Finding the share of Sn replaced by Ge at which MgSn3O4 (single layer) reaches a target band gap

We want the share of Sn replaced by Ge at which MgSn3O4 (single layer) has a band gap of 3.43 eV. A tolerance of 0.01 eV is allowed. The runs use HSE06 in VASP 6.6.1. Before these calculations, the structures had been relaxed with r2SCAN. Only 0, 33.3, 66.7 and 100 % can be used as settings.

First run: 100 %. Result: 3.18 eV. As the first run was made at an end of the range and fell short, there is just one direction left to explore. Trying 33.3 % gives 3.35 eV. The last two runs define a straight line. It meets the target at roughly 2 %. At 0 %, the nearest setting, we get 3.43 eV. So 0 % is the answer. It gives 3.43 eV, which meets the target of 3.43 eV.